### Target transverse speed of sound among crystals that contain iron

Target: a transverse speed of sound of 2.170 km/s ± 0.050 km/s, sought among 11 crystals that contain iron. Each candidate is a separate SevenNet-0 calculation in SevenNet.

The mean atomic mass of each candidate is already known and is listed below.

```
candidate           mean atomic mass (u)
MnFeCo3Ni3 (P-4m2)                 57.96
Mn3FeIr12 (Im-3m)                 157.96
AlFeCo2 (Heusler)                  50.17
MnFe2Co (P3m1)                     56.39
YFeNiPt3 (P-6m2)                  131.45
InFeCo2 (Heusler)                  72.13
Fe2NiPt (R-3m)                     91.37
GdY2Fe9 (R3m)                      69.81
Fe3NiB4 (Pm)                       33.68
La3Fe4Os4B6 (Fmm2)                 86.23
FeCoPtRh (Pmmm)                   103.19
```

Among crystals that contain iron, a higher mean atomic mass has mostly gone with a lower transverse speed of sound in earlier results. The search used this as a guide.

The search begins with AlFeCo2, whose transverse speed of sound comes out at 2.921 km/s.

The value is above the target, so Fe2NiPt is chosen for its higher mean atomic mass of 91.37 u. Its result is 1.833 km/s.

On a linear estimate the target corresponds to a mean atomic mass of about 78.61 u. Among those left, InFeCo2 lies closest with 72.13 u. Its result is 2.187 km/s.

The search ends with this crystal, whose result is within the tolerance.